## Li3Sb (Fm-3m): setting the volume per atom by share of Sb replaced by Bi

Our goal here: a volume per atom of 17.48 Å³ for Li3Sb (Fm-3m), within 0.06 Å³, by choosing the right share of Sb replaced by Bi. All runs are done with r2SCAN in VASP. You can pick from 0, 25, 50, 75 and 100 %, and no other settings are possible for the runs.

At 25 %, our first calculation gives 17.76 Å³.

We are above the target and do not yet know which way to go, so we also run at 0 %. That gives 17.46 Å³.

This value is close enough to the target, and we stop after two runs.